CaH2 (Pnma), band gap. Want 2.778 eV, within 0.005 eV. Will scan shear strain between [001] and [100]. PBEsol calculations in ABINIT 10.8.3. Relaxation was done separately, with PBE. We can compute at 0, +2.25, +4.5 and +6.75 % and at no other settings.

Started at +6.75 %. Result: 2.719 eV. Too low at the first run, which sat at the edge of the settings. So we can only go one way. The next run uses +2.25 %. Result: 2.815 eV. From a straight line through the last two results: about +4.0 %. Nearest setting, +4.5 %, gives 2.776 eV. That is within the tolerance. We stop here.

The runs above, listed in order:

```
strain (%)  band gap (eV)
6.75                2.719
2.25                2.815
4.5                 2.776
```